# Crystals of space group I-4: search for a set band gap

The target was a band gap of 1.3 eV, within 0.1 eV, among 10 crystals of space group I-4. Each candidate was calculated separately with PBEsol in GPAW. Before these calculations, all structures had been relaxed using r2SCAN.

The known values of mean atomic mass for the candidates were:

```
candidate	mean atomic mass (u)
CaMgSi2P4	31
ZnCuAgSnSe4	84
Li2BeSnS4	34
GaInCu2Se4	78
BeAg2PbSe4	93
ZrSnS4	56
ZnCu2SiS4	44
Be2GeSnBi4	131
ZnGa2S4	48
BeTeO4	33
```

In earlier results for crystals of space group I-4, those with a higher mean atomic mass had mostly shown a smaller band gap. The candidates were selected on this basis.

The search started with BeAg2PbSe4, for which the result was 0.0 eV.

The value lay below the target. ZrSnS4, with a lower mean atomic mass of 56 u, was calculated next and gave 1.3 eV.

The result matched the target of 1.3 eV within the tolerance, so this crystal was the one sought.